This search looks for the biaxial strain in the (001) plane that gives NiPS3 (C2/m) an in-plane stress of 1.81 GPa, within 0.20 GPa. All runs use rev-vdW-DF2 in VASP. The choice is limited to -1, -0.5, +0.5 and +1 %. Runs at other settings are not possible.

Starting point: -1 %. Result: -1.89 GPa. The value so far is too low. It is known that more stretching needs more tensile stress. So the next setting is -0.5 %. It gives -0.93 GPa.

Drawing a straight line through the two latest runs points to about +0.93 %. So the next run is at +1 %, which gives 1.74 GPa. This is close enough. The search is complete after three runs.